Selecting among indium-doped crystals that contain silicon by their change in volume per atom

Using PBEsol in VASP 6.6.1, we went through 12 indium-doped crystals that contain silicon one candidate at a time, looking for one with a change in volume per atom of 1.56 %, within 0.10 %.

Earlier calculations give the distance to the site's neighbours for every candidate, as summarised in the following table.

| candidate | crystal structure | defect | mean distance to neighbours (Å) |
|---|---|---|---|
| Mg2SiSnN4 | I-4 | In-doped, cell of 32 atoms | 2.109 |
| Si5GeSnC5 | Cm | In-doped, cell of 36 atoms | 2.163 |
| NiSi2 | Immm | In-doped, +2% biaxial strain in the (110) plane, cell of 24 atoms | 2.473 |
| Hf2SiSnO8 | I-4m2 | In-doped, cell of 48 atoms | 2.000 |
| ZnBeSi2As4 | I-4 | In-doped, cell of 32 atoms | 2.578 |
| Mo5SiB2 | I4/mcm | In-doped, cell of 32 atoms | 2.699 |
| YNi2Si2 | I4/mmm | In-doped, cell of 25 atoms | 2.536 |
| TiSiO4 | F-43m | In-doped, cell of 24 atoms | 1.979 |
| CaSi2 | R-3m | In-doped, cell of 24 atoms | 2.528 |
| Ge2SiN4 | P2_1/m | In-doped, cell of 28 atoms | 2.035 |
| Ta6SiGe | Pm-3 | In-doped, cell of 32 atoms | 2.955 |
| CdSiAs2 | I-42d | In-doped, cell of 32 atoms | 2.660 |

Among indium-doped crystals that contain silicon, a larger distance to the site's neighbours has mostly gone together with a smaller change in volume per atom in earlier results. This trend guides which candidate we try next.

1. We begin with In-doped Ge2SiN4, whose change in volume per atom comes out at 3.49 %.
2. The result exceeds the target, which points to a larger distance to the site's neighbours. We therefore take In-doped CdSiAs2 (2.660 Å) and obtain 0.88 %.
3. A linear estimate from the two latest results points to a distance to the site's neighbours around 2.497 Å, and In-doped NiSi2 (2.473 Å) is the nearest candidate still left. It gives 1.58 %.

This is close enough to 1.56 % to satisfy the tolerance, and we take this crystal as the result.